**Searching crystals that contain oxygen for a wanted density**

We look for a density of 6.8 g/cm³, within 0.2 g/cm³, among 14 crystals that contain oxygen. The density is calculated with PBE in VASP, one candidate at a time.

The table below gives the known mean atomic mass of each candidate.

| candidate | structure | mean atomic mass (u) |
|---|---|---|
| CuScO2 | R3m | 35 |
| BaTi2PbO6 | Amm2 | 54 |
| VGaO4 | Pmc2_1 | 31 |
| AlSbO4 | P6_3mc | 35 |
| Ba2TaBiO6 | R-3 | 76 |
| Mg2ZnO3 | P-6m2 | 27 |
| CaCO3 | Pnma | 20 |
| MoSO | half-Heusler | 48 |
| Mn3O2F4 | Pmn2_1 | 30 |
| LuScAlGaO6 | Cm | 41 |
| LiTaNbAgO6 | R3 | 48 |
| Ba2TaRuO6 | P4/mmm | 65 |
| Hf3WO8 | Amm2 | 71 |
| MnCuGe2O6 | R3 | 36 |

To choose, we use what earlier results show for crystals that contain oxygen. Those with a higher mean atomic mass mostly have a higher density as well.

The first candidate is LuScAlGaO6. Its density comes out as 6.0 g/cm³. Too low. The next candidate should have a higher mean atomic mass. We choose MoSO, whose mean atomic mass is 48 u, and get 5.7 g/cm³. For MoSO, the value went the wrong way. The rule of thumb did not hold here. The mean atomic mass is only part of the story, so we continue. We are below the target. So we look for a higher mean atomic mass. BaTi2PbO6, at 54 u, gives 6.7 g/cm³. It meets the target within the tolerance. We have found our crystal.